Finding a crystal with a target density among crystals of space group Cmce

Which of 10 crystals of space group Cmce has a density of 5.7 g/cm³, within 0.4 g/cm³? The density is computed one candidate at a time with PBE in the unnamed plane-wave code. For all candidates the mean atomic mass is known already:

| candidate | mean atomic mass (u) |
|---|---|
| Ti | 47.87 |
| Pt | 195.08 |
| Hf | 178.49 |
| Ag | 107.87 |
| Bi | 208.98 |
| Sc | 44.96 |
| Mg | 24.30 |
| Te | 127.60 |
| Ga | 69.72 |
| K | 39.10 |

Going by past results for crystals of space group Cmce, those with a higher mean atomic mass mostly show a higher density, and the candidate is chosen accordingly. First up: K, giving 0.8 g/cm³. Fell short. Next, Ag, whose mean atomic mass is higher at 107.87 u, gives 9.5 g/cm³. Linear estimate: the target sits at a mean atomic mass near 77.83 u. Of the remaining candidates, Ga (69.72 u) is closest, giving 5.7 g/cm³. So this one matches 5.7 g/cm³, and the search ends here.